Strain along [001] under uniaxial stress needed for a chosen density in AlGa3SbAs3 (Cm)

This entry tracks a search for the strain along [001] under uniaxial stress that brings the density of AlGa3SbAs3 (Cm) to 4.938 g/cm³, within 0.004 g/cm³, using r2SCAN calculations in VASP. Bear in mind that we can only look at -1.6, -0.8, 0, +0.8 and +1.6 %, since those are the settings for which runs can be done here.

Starting from −1.6 %, the first result is 5.028 g/cm³.

The value so far is too high. Since stretching a crystal usually lowers its density, the next setting to try is 0 %, which gives 4.984 g/cm³.

A straight line through the last two runs reaches the target at about +1.67 %. The nearest available setting is +1.6 %, which gives 4.940 g/cm³.

That meets the target within the tolerance, which ends the search after three runs.